# Adjusting share of Te replaced by S to reach a target formation energy in Cd4Te3Se (Amm2)

At which share of Te replaced by S does Cd4Te3Se (Amm2) have a formation energy of -0.80 eV/atom, to within 0.01 eV/atom? Calculations with r2SCAN in GPAW are used to answer this. Runs are possible only at the following settings: 0, 33.3, 66.7 and 100 %.

The first run, at 33.3 %, gives -0.64 eV/atom. Next comes 66.7 %, because the value is too high and one run alone does not tell which way to go. This gives -0.71 eV/atom. Not far enough yet. Continuing in the same direction to 100 % gives -0.80 eV/atom. The search is complete after three runs, since the value meets the tolerance.